We searched 10 crystals of space group P6/mmm that contain boron for one with a density of 9.041 g/cm³, within 0.400 g/cm³, computing the density of each candidate in turn with PET-OMat-S in UPET. Below, each candidate is shown with its known mean atomic mass.

```
candidate  mean atomic mass (u)
Mg2WB6                     33.0
ZrNb3B8                    38.0
ZrCo3B2                    48.3
ZrAg3B2                    72.7
DyIr3B2                   126.8
YB2                        36.8
ScFe3B2                    39.0
LaLuIr6B4                 125.9
ZrTi3B8                    26.8
YPd4B                      87.6
```

In earlier results for crystals of space group P6/mmm that contain boron, the density was mostly higher where the mean atomic mass was higher. The search uses this as a guide.

1. The search began with Mg2WB6, with a result of 5.921 g/cm³.
2. Since the result is too low, we chose ZrAg3B2, whose mean atomic mass is higher at 72.7 u, and obtained 8.229 g/cm³.
3. Joining the last two results by a straight line suggests a mean atomic mass of roughly 86.7 u. The closest remaining candidate is YPd4B, at 87.6 u, which yields 8.983 g/cm³.

With this the target of 9.041 g/cm³ is met within the tolerance, and this crystal is the answer.